The question was at which pressure the volume per atom of Ba2Ag2SeC (P-6m2) would come to 24.09 Å³, with a tolerance of 0.05 Å³. Calculations with PBEsol in GPAW 26.7.0 were used to answer it. Runs could be carried out only at 0, 0.5, 1 and 1.5 GPa.

We started at 1 GPa, which gave 23.75 Å³. The result was too low, and it is known that pressure lowers the volume per atom. The search therefore moved to 0 GPa, which gave 24.22 Å³. The last two runs, joined by a straight line, pointed to about 0.28 GPa. The next run was therefore made at 0.5 GPa, the nearest available setting, and gave 23.98 Å³. The search ended without a match. Between 0 GPa and 0.5 GPa, which are neighbours among the available settings, the result crossed 24.09 Å³, yet neither value was close enough. Of the two, 0.5 GPa was closer with 23.98 Å³. Interpolating linearly gave an estimate of about 0.27 GPa.

Below, the runs are listed in the order they were made.

| pressure (GPa) | volume per atom (Å³) |
|---|---|
| 1 | 23.75 |
| 0 | 24.22 |
| 0.5 | 23.98 |